### Selecting from crystals of space group I-4m2 by elastic constant C11

The aim is to find which of 12 crystals of space group I-4m2 has an elastic constant C11 of 97 GPa, to within 10 GPa. The elastic constant C11 is calculated for one candidate at a time with MACE-MPA-0 in MACE 0.3.16.

For reference, the table below lists the mean nearest-neighbour distance of every candidate from previous calculations.

```
candidate  mean nearest-neighbour distance (Å)
AlGa2As3                                2.4789
TaInSi2O8                               1.7243
ZrTi2NbO8                               1.8618
AlB2PN2                                 1.7523
Ga2CuPS2                                2.3363
Zn4PbS5                                 2.4123
AlGa2P3                                 2.3813
AlGa2Sb3                                2.6831
Zn4HgS5                                 2.3850
AlGa2Bi3                                2.7688
LaGdV2O8                                1.8579
SrFePdGe2                               2.6451
```

Among crystals of space group I-4m2, a larger mean nearest-neighbour distance has mostly gone with a lower elastic constant C11 in earlier results. The search uses this to pick the next candidate.

1. AlGa2P3 is tried first and gives 150 GPa.
2. This is too high, so a crystal with a larger mean nearest-neighbour distance is tried next: SrFePdGe2, whose mean nearest-neighbour distance is 2.6451 Å. It gives 127 GPa.
3. Since this lies above the target, the next candidate is AlGa2Bi3, with a larger mean nearest-neighbour distance of 2.7688 Å. It gives 73 GPa.
4. Drawing a straight line through the two latest results gives a mean nearest-neighbour distance of about 2.7138 Å. AlGa2Sb3, with 2.6831 Å, is the nearest of those remaining and gives 92 GPa.

That matches the target of 97 GPa, and the search stops after four runs.